## Selecting among crystals of space group R-3m a crystal with a prescribed Debye temperature

Using SevenNet-l3i5+D3(BJ) in SevenNet, the Debye temperature is calculated for one candidate after another, in order to find which of 13 crystals of space group R-3m reaches 194.6 K within 30.0 K. For each candidate, the already known mean atomic mass is listed below.

| candidate | mean atomic mass (u) |
|---|---|
| Cs2CdS2O6 | 48.9 |
| Si5PbN8 | 32.8 |
| NaBiSe2 | 97.5 |
| Ge3SnBi4O14 | 63.5 |
| NaSbSe2 | 75.7 |
| Ba3Ta2O8 | 69.4 |
| ZrSi5N8 | 24.6 |
| Y4HfTi3O14 | 41.0 |
| Zn2AlIn3O8 | 45.0 |
| Sc4AlN5 | 27.7 |
| CsNaI2O8 | 44.8 |
| NaAsSe2 | 64.0 |
| NaN3 | 16.3 |

The choice is guided by earlier results for crystals of space group R-3m: where the mean atomic mass is higher, the Debye temperature mostly takes a smaller value.

1. The first candidate is Zn2AlIn3O8, whose Debye temperature comes out as 466.3 K.
2. The value is too high. Taking Ba3Ta2O8 next, whose mean atomic mass is 69.4 u and thus higher, gives 250.1 K.
3. A straight line through the last two results puts the target at a mean atomic mass of about 75.7 u. Of the crystals left, NaSbSe2 comes nearest, with 75.7 u. It gives 226.8 K.
4. Since the value is too high, a candidate with a higher mean atomic mass is chosen, namely NaBiSe2 (97.5 u). The calculation gives 196.4 K.

The result matches the target of 194.6 K within the tolerance, so this crystal is the one looked for, found after four runs.